The task is to find the thickness of a film with (100) faces that gives Co2Sb (P4/nmm) a density of states near the Fermi level of 1.35 states/eV per atom. The result may differ from the target by 0.01 states/eV per atom. Each run uses LDA in SIESTA 5.4.2. The structures used here were not relaxed with the same method. Their relaxation had been done with PBEsol. Calculations are available only at 3.7, 5.6, 7.4 and 9.3 Å.

The search starts at 9.3 Å. The result is 1.43 states/eV per atom. With the starting setting at the edge of what is available and its result above the target, the search can only proceed in one direction. It moves to 5.6 Å, where the calculation returns 1.34 states/eV per atom. The result lies within the tolerance. The search took two runs in total.